PbO (P4/nmm): choosing the biaxial strain in the plane normal to [001] to reach a target volume per atom

For PbO (P4/nmm), we search for the biaxial strain in the plane normal to [001] that brings the volume per atom to 18.24 Å³ within 0.02 Å³. Each run is a PBEsol calculation in the unnamed code. We can run the calculation at -3, -2.4, -1.8, -1.2, -0.6 and 0 %, and at no other setting.

The first run, at 0 %, gives 18.54 Å³. The result so far is too high, and stretching a crystal usually gives it more volume. On that basis the search continues with −0.6 %, which returns 18.48 Å³.

Drawing a straight line through the last two results, we expect the target at about −3.00 %. The nearest setting we can use is −3 %, and it gives 18.24 Å³. Since this is within the tolerance, we stop here.